### Finding the share of Al replaced by Ga that gives AlCdSbTe (R3m) a chosen band gap

In this example we want to find the share of Al replaced by Ga at which the band gap of AlCdSbTe (R3m) comes to 0.23 eV, within 0.06 eV. We answer this with calculations using rSCAN in VASP. The structures used here were not relaxed with the same method but had been relaxed beforehand with HSE06. Only 0, 33.3, 66.7 and 100 % are available as settings for the runs, and any answer must be chosen from among them.

Our first calculation, at 0 %, yields 1.40 eV. Since the first run sat at the edge of the available settings and its value was too high, all remaining candidates lie on one side. Of these, 66.7 % comes next, and it gives 0.59 eV.

If we draw a straight line through the two most recent results, it meets the target near 96 %. We therefore run at 100 %, the closest available setting, and get 0.21 eV. That result is close enough to the target, 0.23 eV, and the search ends after three runs.

For reference, here are all of these runs again, in the order they were made.

```
share replaced (%)	band gap (eV)
0	1.40
66.7	0.59
100	0.21
```